# Tuning the in-plane stress of HfSnS4 (Cmmm) by biaxial strain in the (001) plane

At which biaxial strain in the (001) plane does the in-plane stress of HfSnS4 (Cmmm) reach 1.8 GPa, within 0.2 GPa? Calculations with PET-OMat-S in UPET answer this. No settings other than -2, -1, +1 and +2 % are available for runs.

The search starts at +1 %, with a result of 1.0 GPa.

The current value is too low. It is known that more stretching needs more tensile stress. The next setting is therefore +2 %, giving 1.9 GPa. This meets the target within the tolerance. The search ends after two runs.